Search over biaxial strain in the (001) plane for a chosen maximum zone-centre phonon frequency without LO shift of SiGe (zinc blende)

PBE calculations in CP2K 2026.2 are used to find the biaxial strain in the (001) plane at which SiGe (zinc blende) has a maximum zone-centre phonon frequency without LO shift of 392.96 cm⁻¹, to within 0.80 cm⁻¹. Calculations can be done at -0.75, 0, +0.75 and +1.5 % only.

The first run, at +1.5 %, gives 391.58 cm⁻¹. With the first run at one end of the range and its value too low, there is only one direction left to search. 0 % comes next and yields 399.13 cm⁻¹. The results at 0 % and +1.5 % lie on either side of the target. +0.75 % lies between them and gives 395.45 cm⁻¹. No setting meets the tolerance. The target of 392.96 cm⁻¹ lies between the results for +0.75 % and +1.5 %, two neighbouring settings, but neither is close enough. The closer one is +1.5 %, at 391.58 cm⁻¹. A straight line between the two results reaches 392.96 cm⁻¹ at about +1.23 %.